The strain along [110] under uniaxial stress that brings the volume per atom of Ca2Au2Pb (P4/mbm) to 25.220 Å³ ± 0.010 Å³ is sought, using r2SCAN in VASP. The available settings are limited to -1, 0, +1 and +2 %. No other values can be run.

At 0 %, the result is 25.051 Å³. The current value is too low, and stretching a crystal usually gives it more volume. The search therefore moves to +1 %. The result there is 25.135 Å³. From a straight line through the last two points, the target lies near +2.0 %. At +2 %, the nearest setting, the result is 25.216 Å³. With this result inside the tolerance, the search ends. It took three runs.